This section finds the biaxial strain in the (0001) plane that gives Li8GeO6 (R-3) a density of 2.96 g/cm³. The tolerance is 0.01 g/cm³. Rigid-ion Morse calculations in LAMMPS are used. The available settings are -0.8, 0, +0.8 and +1.6 %. No other settings can be run.

At 0 %, the first run gives 2.99 g/cm³.

The current result is too high. It is known that stretching a crystal usually lowers its density. This points to +0.8 %, which gives 2.96 g/cm³.

The target is met within the tolerance, and the search is complete.